The target was a density of 5.15 g/cm³ for Co2NiSi6 (I4/mmm), within 0.01 g/cm³, reached by varying the biaxial strain in the (001) plane. The calculations used r2SCAN in the unnamed plane-wave code. Runs were possible only at -2.4, -1.2, 0, +1.2 and +2.4 %.

At 0 %, the first run gave 5.05 g/cm³.

The value so far was too low. Since stretching a crystal usually lowers its density, the next run used -2.4 %, which gave 5.15 g/cm³.

The tolerance was met at this point, and the search for 5.15 g/cm³ was complete.